Finding the biaxial strain in the (001) plane that gives Mg2Sn (antifluorite) a target minimum optical phonon frequency

For Mg2Sn (antifluorite), we look for the biaxial strain in the (001) plane that gives a minimum optical phonon frequency of 179.52 cm⁻¹ within 1.00 cm⁻¹, using PET-MAD-S 1.6 calculations in UPET. We restrict the calculations to the settings -1.5, 0, +1.5 and +3 %, since the setup admits no others.

We begin with a run at 0 %. It gives 187.51 cm⁻¹. This is too high, and one run does not show which way to go, so we make a second run at +3 %. It gives 171.52 cm⁻¹.

The last two runs define a line that meets the target at roughly +1.5 %. We take the nearest setting, +1.5 %, and get 179.58 cm⁻¹. The result meets the target of 179.52 cm⁻¹ within the tolerance, so the search stops here.

The table below lists all runs described above, in the order in which we make them.

| strain (%) | min. optical phonon at Γ (cm⁻¹) |
|---|---|
| 0 | 187.51 |
| 3 | 171.52 |
| 1.5 | 179.58 |